Calculations with PBEsol, performed with VASP 6.6.1, are used to establish at which biaxial strain in the (0001) plane the minimum optical phonon frequency of CaLiP (P-62m) comes to 144 cm⁻¹ within 1 cm⁻¹. The settings open to calculation are restricted to -1, 0, +1 and +2 %.

The search is begun at -1 %, where 152 cm⁻¹ is obtained.
The first run was made at the outermost setting available, and the value it gave lies above the target. Only settings on one side therefore remain, and the next run is made at +1 %, which gives 147 cm⁻¹.
A straight line drawn through the last two points meets the target at about +2.2 %. The next run is carried out at the nearest available setting, +2 %, with the result 144 cm⁻¹.
The deviation from the target of 144 cm⁻¹ is within the tolerance, so the search stops here, after three runs in all.

All runs described in the preceding paragraphs are collected in the following table, in the order in which they were performed.

| strain (%) | min. optical phonon at Γ (cm⁻¹) |
|---|---|
| -1 | 152 |
| 1 | 147 |
| 2 | 144 |